# Finding a crystal with a set electron affinity among films with (111) faces that contain chlorine

The goal is an electron affinity of 1.8 eV, to within 0.1 eV, among 10 films with (111) faces that contain chlorine. Candidates are calculated one after another with PBE in GPAW. For every candidate, the mean nearest-neighbour distance is already available from previous calculations and is listed below.

<table>
<tr><th>candidate</th><th>crystal structure</th><th>film</th><th>mean nearest-neighbour distance (Å)</th></tr>
<tr><td>BaCl2(111)</td><td>fluorite</td><td>12.8 Å</td><td>3.19</td></tr>
<tr><td>K2PdCl6(111)</td><td>Fm-3m</td><td>5.7 Å</td><td>2.55</td></tr>
<tr><td>Si4Cl(111)</td><td>–</td><td>13 Å, H-capped, Cl at the surface</td><td>2.25</td></tr>
<tr><td>CaCl2(111)</td><td>fluorite</td><td>7.6 Å</td><td>2.91</td></tr>
<tr><td>Sr3Cl2F4(111)</td><td>–</td><td>10 Å, Cl at the surface</td><td>2.61</td></tr>
<tr><td>Cs2TeCl6(111)</td><td>Fm-3m</td><td>12.5 Å</td><td>2.82</td></tr>
<tr><td>Cs2PbCl6(111)</td><td>Fm-3m</td><td>12.5 Å</td><td>2.83</td></tr>
<tr><td>Si3Cl(111)</td><td>–</td><td>10 Å, H-capped, Cl at the surface</td><td>2.22</td></tr>
<tr><td>Rb2TiCl6(111)</td><td>Fm-3m</td><td>11.8 Å</td><td>2.62</td></tr>
<tr><td>Rb2TeCl6(111)</td><td>Fm-3m</td><td>18.3 Å</td><td>2.80</td></tr>
</table>

Among films with (111) faces that contain chlorine, a larger mean nearest-neighbour distance has mostly gone with a smaller electron affinity in earlier results, and the search uses this.

1. First run: Cs2PbCl6(111), giving 5.4 eV.
2. The value exceeds the target, so the next candidate has a larger mean nearest-neighbour distance. BaCl2(111), at 3.19 Å, gives 1.8 eV.

This crystal is the one sought, and the search ends here.